### Finding the strain along [100] under uniaxial stress at which Ba2SrTi3O9 (Cmmm) reaches a chosen volume per atom

The aim here is to find the strain along [100] under uniaxial stress at which the volume per atom of Ba2SrTi3O9 (Cmmm) reaches 12.53 Å³, within 0.02 Å³. This is done with calculations using PBE in Quantum ESPRESSO. Calculations can only be carried out at the following settings: -2.4, -1.2, 0, +1.2 and +2.4 %.

The search starts at 0 %, where the result is 12.69 Å³.

At this stage the value is too high. Since stretching a crystal usually gives it more volume, the search moved to -1.2 %, and the calculation there gave 12.61 Å³.

From the last two runs, a straight line would reach the target near -2.4 %. Since the nearest available setting is -2.4 %, the next run uses it and gives 12.53 Å³.

This value is within the tolerance, so -2.4 % is the answer, with 12.53 Å³. In total, three runs were needed.